### Progress report: searching crystals with the cubic perovskite structure for a given minimum direct gap

This search covers 15 crystals with the cubic perovskite structure. The target is a minimum direct gap of 1.902 eV, with a tolerance of 0.400 eV, and I calculate the candidates singly with TASK in GPAW. I did not relax the structures in this step. They come from an earlier relaxation with r2SCAN. The following table lists the known mean atomic mass for each candidate.

| candidate | mean atomic mass (u) |
|---|---|
| CsSnBr3 | 98 |
| KSnI3 | 108 |
| LiNbO3 | 30 |
| CsGeCl3 | 62 |
| AgNbO3 | 50 |
| BaZrS3 | 65 |
| RbCaF3 | 37 |
| TlPbBr3 | 130 |
| SrSnO3 | 51 |
| CsCaBr3 | 83 |
| BaZrO3 | 55 |
| CsGeI3 | 117 |
| CsPbBr3 | 116 |
| NaNbO3 | 33 |
| CsCaF3 | 46 |

Earlier results for crystals with the cubic perovskite structure show that those with a higher mean atomic mass mostly have a smaller minimum direct gap, and I used this to guide my choice. The first calculation, for SrSnO3, gives 3.842 eV. Above target, so the next candidate is BaZrS3, with a higher mean atomic mass of 65 u. It gives 1.654 eV. With this result, I have found the crystal I was looking for, after two runs.